Among 13 crystals that contain tungsten, one with a transverse speed of sound of 2.77 km/s, within 0.08 km/s, is sought. The transverse speed of sound is obtained with PET-MAD-S 1.6 in UPET 0.3.1, one candidate per run.

The table lists the volume per atom of each candidate, taken from earlier calculations.

```json
[
  {"candidate": "ThLaW2B8", "structure": "Amm2", "volume per atom (Å³)": 11.289},
  {"candidate": "WC", "structure": "wurtzite", "volume per atom (Å³)": 12.541},
  {"candidate": "V3W2MoSi3", "structure": "I4mm", "volume per atom (Å³)": 13.859},
  {"candidate": "TiWO4", "structure": "Cmmm", "volume per atom (Å³)": 10.785},
  {"candidate": "TaW2Mo2", "structure": "Cm", "volume per atom (Å³)": 16.211},
  {"candidate": "HfWC", "structure": "P3m1", "volume per atom (Å³)": 13.847},
  {"candidate": "TaWMo2", "structure": "Heusler", "volume per atom (Å³)": 16.287},
  {"candidate": "AlIr2W", "structure": "P4/mmm", "volume per atom (Å³)": 14.243},
  {"candidate": "WMo3Si8", "structure": "Immm", "volume per atom (Å³)": 13.290},
  {"candidate": "TiWN2", "structure": "Pmm2", "volume per atom (Å³)": 9.864},
  {"candidate": "TiWCN", "structure": "Cm", "volume per atom (Å³)": 10.127},
  {"candidate": "Ti2RuWO8", "structure": "Cm", "volume per atom (Å³)": 12.133},
  {"candidate": "TiWSiGe", "structure": "Pmm2", "volume per atom (Å³)": 15.127}
]
```

The candidates are crystals that contain tungsten. For such crystals that contain tungsten, earlier results link a larger volume per atom with a lower transverse speed of sound in most cases. The choice relies on this link.

1. The search starts with TaWMo2, which gives 2.61 km/s.
2. To bring the value up, TaW2Mo2 is calculated next, with a smaller volume per atom of 16.211 Å³. It yields 2.57 km/s.
3. The result for TaW2Mo2 moved away from the target, against the rule of thumb, so volume per atom alone does not decide the outcome. The search continues. Since the value is below the target, a crystal with a smaller volume per atom is chosen next. This is TiWSiGe (15.127 Å³), which gives 2.66 km/s.
4. Joining the two most recent results by a straight line indicates a volume per atom of about 13.802 Å³. Among those left, HfWC (13.847 Å³) lies nearest and gives 2.72 km/s.

This crystal is the one that was looked for, and the search ends here.